# Choosing among crystals that contain oxygen by density

Among 13 crystals that contain oxygen, which one has a density of 5.844 g/cm³, to within 0.100 g/cm³? Each candidate is calculated in turn with PBE+D3(BJ), using the unnamed code. We already know the mean atomic mass of all the candidates. The values are listed below.

| candidate | structure | mean atomic mass (u) |
|---|---|---|
| ZnSn3O4 | Fmm2 | 60.7 |
| NaHO | P4/nmm | 13.3 |
| Sr2CaZn2Sb2O8 | I4/mmm | 47.8 |
| MnCo5O12 | C2/m | 30.1 |
| CdSnO2 | P4mm | 65.8 |
| ZrHfSi2O8 | C2/m | 37.8 |
| MgCdH4O4 | C2/m | 20.5 |
| CuSn3O4 | Pmm2 | 60.5 |
| NaTi2HO5 | Cm | 22.2 |
| LiLaTiO4 | P4/nmm | 36.8 |
| Sr2CaCu2Sb2O8 | I4/mmm | 47.6 |
| Bi4Te3O3 | C2 | 126.7 |
| Au2SO4 | Fddd | 70.0 |

Previous work on crystals that contain oxygen shows that a higher mean atomic mass mostly comes with a higher density, which gives us a sensible order in which to try the candidates.

1. The search begins with Bi4Te3O3, for which the result is 8.098 g/cm³.
2. This is too high, so the next candidate should have a lower mean atomic mass: CdSnO2, with 65.8 u. It gives 6.412 g/cm³.
3. The last two results, joined by a straight line, point to a mean atomic mass near 45.3 u. We therefore try Sr2CaCu2Sb2O8 (47.6 u), the nearest remaining candidate, and obtain 5.601 g/cm³.
4. From a straight line through the two most recent results, we need a mean atomic mass of about 53.1 u. Sr2CaZn2Sb2O8, with 47.8 u, is the closest of the remaining candidates and gives 5.551 g/cm³.
5. Contrary to the rule of thumb, Sr2CaZn2Sb2O8 takes us further from the target. Clearly the mean atomic mass does not decide everything, but we carry on. Since the value is too low, we try CuSn3O4, whose mean atomic mass is higher at 60.5 u. The result is 5.853 g/cm³.

The target of 5.844 g/cm³ is met within the tolerance, so this is the crystal we wanted.